Screening crystals of space group Cmcm for a chosen minimum direct gap

Our task is to find, among 12 crystals of space group Cmcm, a crystal with a minimum direct gap of 5.373 eV, within 0.200 eV. Each candidate is calculated in turn with HSE06, using VASP 6.6.1.

The following table summarises the formation energy for all candidates, as obtained in earlier calculations.

| candidate | formation energy (eV/atom) |
|---|---|
| NiPbO2 | -1.04 |
| BaNiO2 | -2.08 |
| CaNiO2 | -2.09 |
| MgSiO3 | -2.73 |
| CsSnI3 | -1.09 |
| CsPbI3 | -1.21 |
| CsBaI3 | -1.97 |
| CsCaI3 | -1.84 |
| SrO2 | -1.94 |
| SrNiO2 | -2.08 |
| NaBF4 | -3.09 |
| AgBF4 | -2.47 |

Our choice is guided by earlier results for crystals of space group Cmcm, in which a higher formation energy mostly went along with a smaller minimum direct gap.

We start with NaBF4, whose minimum direct gap comes out as 10.491 eV. As the last result is too high, we pick CsCaI3, whose formation energy of -1.84 eV/atom is higher, and find 4.707 eV. By a linear estimate from the last two results, the target should lie at a formation energy of about -1.98 eV/atom. The candidate left that comes nearest is CsBaI3, with -1.97 eV/atom, and its result is 4.879 eV. If we draw a straight line through the last two results, the target falls at a formation energy of roughly -2.34 eV/atom. The closest remaining candidate is AgBF4, at -2.47 eV/atom, which yields 5.419 eV. The result lies close enough to the target of 5.373 eV, and this crystal is therefore the one sought.